The task is to pick, from 8 crystals with the wurtzite structure, the one whose band gap is 1.582 eV within 0.090 eV. We work through the candidates one by one, using HSE06 in VASP.

Here is the volume per atom for each candidate, as found in earlier calculations.

```
candidate	volume per atom (Å³)
BeO	6.824
ZnO	12.035
ZnS	19.999
HgTe	35.442
CdTe	35.347
CdS	25.561
CdSe	29.035
CdO	16.497
```

Earlier results tell us something helpful about crystals with the wurtzite structure: those with a larger volume per atom mostly have a smaller band gap. We let this guide the search.

To begin, we take HgTe, which gives 0.000 eV. We are below the target, so we go to CdSe, whose volume per atom of 29.035 Å³ is smaller. This gives 1.566 eV. This crystal matches the target closely enough, and the search is complete.